# Which share of I replaced by Br gives RbI (rock salt) the wanted lattice parameter a

This search looks for the share of I replaced by Br that gives RbI (rock salt) a lattice parameter a of 7.034 Å, within 0.020 Å. Each run is a calculation with PBEsol in VASP 6.6.1. The calculations could be run only at 0, 25, 50, 75 and 100 %.

We start at 0 %. The result is 7.299 Å.
Starting at one end of the range gave a value above the target. The search can now only go in one direction. It continues with 50 %. The result there is 7.100 Å.
A straight line through the last two runs reaches the target at about 67 %. The nearest available setting is 75 %, which gives 6.982 Å.
No setting hits the target. The results for 50 % and 75 %, two neighbouring settings, bracket 7.034 Å. Both miss by more than the tolerance. The nearest is 75 %, which gives 6.982 Å. Drawing a straight line between the two results puts the target at roughly 64 %.